Among 13 crystals of space group R3, I look for one with a minimum optical phonon frequency of 87 cm⁻¹, allowing 5 cm⁻¹ either way. Each candidate is calculated separately with PET-OMat-S in UPET 0.3.1. Earlier calculations give the bulk modulus of each candidate, listed in the table below.

<table>
<tr><th>candidate</th><th>bulk modulus (GPa)</th></tr>
<tr><td>FeRuSb2O6</td><td>49</td></tr>
<tr><td>Fe4Si3Ge</td><td>197</td></tr>
<tr><td>Ru4Ge3Pb</td><td>151</td></tr>
<tr><td>Li2TaSbO6</td><td>141</td></tr>
<tr><td>NiAuSn2</td><td>92</td></tr>
<tr><td>AlRu2BiO6</td><td>189</td></tr>
<tr><td>CrIr3Si4</td><td>133</td></tr>
<tr><td>Zr3Nb3SnSb</td><td>112</td></tr>
<tr><td>Sc2FeNiO6</td><td>152</td></tr>
<tr><td>TiNiBi2S6</td><td>56</td></tr>
<tr><td>Co3RuSi3Ge</td><td>196</td></tr>
<tr><td>Ni3IrSi4</td><td>197</td></tr>
<tr><td>AlGa5As6</td><td>60</td></tr>
</table>

I choose the next candidate using a trend from earlier results: in crystals of space group R3, a higher bulk modulus mostly comes with a higher minimum optical phonon frequency.

My first calculation is for Co3RuSi3Ge, and it gives 144 cm⁻¹. That is too high, so I turn to a crystal with a lower bulk modulus: Li2TaSbO6, whose bulk modulus is 141 GPa. It gives 151 cm⁻¹. Contrary to the rule of thumb, Li2TaSbO6 takes the value further from the target. Evidently the bulk modulus does not decide everything, and I continue. To bring the value down, I go to a crystal with a lower bulk modulus: TiNiBi2S6 (56 GPa). It gives 58 cm⁻¹. If I draw a straight line through the last two results, the target falls at a bulk modulus of about 83 GPa. The closest remaining candidate is NiAuSn2, at 92 GPa, and it yields 50 cm⁻¹. For NiAuSn2 the result went against the rule of thumb and away from the target. This tells me that more than the bulk modulus matters, and I go on with the search. To bring the value up, I go to a crystal with a higher bulk modulus: CrIr3Si4 (133 GPa). It gives 84 cm⁻¹. With this crystal I have found the one with 87 cm⁻¹, after five runs in all.